We look for a volume per atom of 14.388 Å³, within 0.500 Å³, among 11 crystals of three elements. One crystal is calculated at a time. The method is WC, and the program is SIESTA 5.4.2.

For every candidate, the mean atomic mass is already available. The list follows.

```json
[
  {"candidate": "MgZnSe2 (Pmn2_1)", "mean atomic mass (u)": 62},
  {"candidate": "Zr3HfN4 (P4/mmm)", "mean atomic mass (u)": 64},
  {"candidate": "NbWO5 (Pmmm)", "mean atomic mass (u)": 51},
  {"candidate": "CdZnS2 (R3m)", "mean atomic mass (u)": 60},
  {"candidate": "GaAlN2 (Cm)", "mean atomic mass (u)": 31},
  {"candidate": "InNi4Bi (F-43m)", "mean atomic mass (u)": 93},
  {"candidate": "ZrNi2Si2 (I4/mmm)", "mean atomic mass (u)": 53},
  {"candidate": "CuAuO2 (R-3m)", "mean atomic mass (u)": 73},
  {"candidate": "Hf2AlC (Imm2)", "mean atomic mass (u)": 99},
  {"candidate": "AlGa2N3 (Cm)", "mean atomic mass (u)": 35},
  {"candidate": "ZnHg3Se4 (P3m1)", "mean atomic mass (u)": 123}
]
```

Earlier results for crystals of three elements show a trend. Those with a higher mean atomic mass mostly have a larger volume per atom. This trend guides the choice of candidates. The first crystal tried is Hf2AlC, with a volume per atom of 15.319 Å³. The last result is too high. A lower mean atomic mass should help, so InNi4Bi (93 u) is calculated. It gives 14.338 Å³. This matches the target of 14.388 Å³ within the tolerance. The search ends with this crystal.